Among 11 aluminium vacancies in crystals that contain phosphorus, we looked for one with a defect formation energy of 2.44 eV, allowing 0.20 eV, and evaluated the candidates one by one with r2SCAN in the unnamed plane-wave code.

Earlier calculations provide the maximum shift of a host atom for the candidates, as summarised in the table.

```json
[
  {"candidate": "Al4Ga3AsP6", "crystal structure": "R3m", "defect": "Al vacancy (site 4 of 4), cell of 41 atoms", "max. shift of a host atom (Å)": 0.04},
  {"candidate": "AlP", "crystal structure": "NiAs type", "defect": "Al vacancy, cell of 71 atoms", "max. shift of a host atom (Å)": 0.25},
  {"candidate": "Al6GaP7", "crystal structure": "Cm", "defect": "Al vacancy (site 5 of 6), cell of 41 atoms", "max. shift of a host atom (Å)": 0.03},
  {"candidate": "AlB2AsP2", "crystal structure": "Cm", "defect": "Al vacancy, +3% biaxial strain in the (10-10) plane, cell of 23 atoms", "max. shift of a host atom (Å)": 0.32},
  {"candidate": "Al2In5P5N2", "crystal structure": "Imm2", "defect": "Al vacancy (next to 4 P), cell of 27 atoms", "max. shift of a host atom (Å)": 1.62},
  {"candidate": "AlGaSbP", "crystal structure": "R3m", "defect": "Al vacancy, −2.25% biaxial strain in the (0001) plane, cell of 27 atoms", "max. shift of a host atom (Å)": 0.44},
  {"candidate": "Al4CdP4Se", "crystal structure": "R3m", "defect": "Al vacancy (site 4 of 4), cell of 39 atoms", "max. shift of a host atom (Å)": 0.29},
  {"candidate": "AlGa3P2N2", "crystal structure": "Cm", "defect": "Al vacancy, cell of 31 atoms", "max. shift of a host atom (Å)": 0.55},
  {"candidate": "Al2GaAs2P", "crystal structure": "Cm", "defect": "Al vacancy (next to 2 As and 2 P), cell of 35 atoms", "max. shift of a host atom (Å)": 0.12},
  {"candidate": "GaAlP2", "crystal structure": "R3m", "defect": "Al vacancy, cell of 27 atoms", "max. shift of a host atom (Å)": 0.54},
  {"candidate": "Al3In3Sb2AsP3", "crystal structure": "Pmm2", "defect": "Al vacancy (next to 3 P and 1 Sb), cell of 47 atoms", "max. shift of a host atom (Å)": 2.19}
]
```

Since aluminium vacancies in crystals that contain phosphorus with a larger maximum shift of a host atom have mostly shown a lower defect formation energy in earlier results, the candidates are chosen with this in mind.

We started with the Al vacancy in GaAlP2, which gives 3.40 eV.

Since the result is too high, we chose the Al vacancy in AlGa3P2N2, whose maximum shift of a host atom is larger at 0.55 Å, and obtained 4.35 eV.

The outcome for the Al vacancy in AlGa3P2N2 runs against the rule of thumb, showing that the maximum shift of a host atom does not account for everything. The search continued. Since the result is too high, we chose the Al vacancy in Al2In5P5N2, whose maximum shift of a host atom is larger at 1.62 Å, and obtained 4.86 eV.

The result for the Al vacancy in Al2In5P5N2 moved away from the target, against the rule of thumb, so the maximum shift of a host atom is clearly not all that counts. We continued the search nonetheless. Since the result is too high, we chose the Al vacancy in Al3In3Sb2AsP3, whose maximum shift of a host atom is larger at 2.19 Å, and obtained 2.40 eV.

The target, 2.44 eV, is thus matched within the tolerance, and the search ends with this crystal after four runs.